**Worked solution: matching the mean nearest-neighbour distance of CoNi2Cu2 (R3m) by choice of biaxial strain in the (0001) plane**

Question: for which biaxial strain in the (0001) plane is the mean nearest-neighbour distance of CoNi2Cu2 (R3m) equal to 2.478 Å, within 0.001 Å? I settle it with calculations at the MACE-MPA-0 level in MACE 0.3.16. Only the following settings can be computed: -1.5, -1, -0.5 and 0 %.

A first run at 0 % yields 2.492 Å. -1 % is the next setting I try, because the value is too high and stretching a crystal usually moves its atoms apart. It yields 2.478 Å. That is close enough to the target of 2.478 Å, and I stop.